Here we search for the share of S replaced by Se that gives CaS (rock salt) a Debye temperature of 390.13 K, with a tolerance of 6.00 K, by running PBEsol calculations in Quantum ESPRESSO. Runs are available at 0, 25, 50, 75 and 100 % and at no other settings.

We start at 100 % and get 335.28 K.

The value from the first run, made at the end of the range, is too low. The remaining settings all lie on one side, so 75 % comes next. It yields 359.22 K.

Drawing a straight line through the last two results, we expect the target near 43 %. We run at 50 %, the closest setting we can use, and get 387.45 K.

That is within the tolerance, and no further runs are needed.